# Searching crystals of four elements for a crystal with a given minimum direct gap

For 12 crystals of four elements, the minimum direct gap is calculated with PBE in VASP 6.6.1, candidate by candidate, until one reaches 2.28 eV within 0.10 eV. The following table lists the mean nearest-neighbour distance for each candidate, taken from earlier calculations.

```
candidate   structure  mean nearest-neighbour distance (Å)
ScAlGa2N4        P4mm                                 2.06
CaLi2GeO4       I-42m                                 1.92
AlIn4AsP4          Cm                                 2.51
Y2Al3GaN6          Cm                                 1.97
LaAl2AsO6         R32                                 1.99
LuSc2BiO6         R32                                 2.13
GaInAg2S4         I-4                                 2.40
KLiAu2S2         Amm2                                 2.51
TiSnPb2O6         R3m                                 2.09
BaNaGaF6         P312                                 2.06
NaLaTi2O6        Cmmm                                 2.09
Na2In2SeO3       Imm2                                 2.26
```

Among crystals of four elements, a larger mean nearest-neighbour distance mostly goes with a smaller minimum direct gap, according to earlier results. This guides the choice of candidates.

The first run, for KLiAu2S2, yields a minimum direct gap of 2.14 eV.

Too low. The next candidate, GaInAg2S4, has a smaller mean nearest-neighbour distance of 2.40 Å and gives 0.62 eV.

The rule of thumb fails for GaInAg2S4, whose result is further from the target. Other factors besides mean nearest-neighbour distance play a part, and the search continues. Since the value is below the target, a crystal with a smaller mean nearest-neighbour distance is chosen next. This is LuSc2BiO6, at 2.13 Å, and it gives 1.76 eV.

Drawing a straight line through the last two results places the target near a mean nearest-neighbour distance of 2.01 Å. Next is LaAl2AsO6 (1.99 Å), which gives 1.20 eV.

Contrary to the rule of thumb, LaAl2AsO6 lies further from the target, which shows that mean nearest-neighbour distance alone does not decide. The search goes on. To raise the result, the search moves to a smaller mean nearest-neighbour distance, choosing CaLi2GeO4 (1.92 Å). Its result is 4.08 eV.

From the last two results, a linear estimate puts the target at about 1.96 Å in mean nearest-neighbour distance. Among those left, Y2Al3GaN6 is nearest at 1.97 Å, and its result is 2.27 eV.

The result is close enough to the target, and the search stops at this crystal.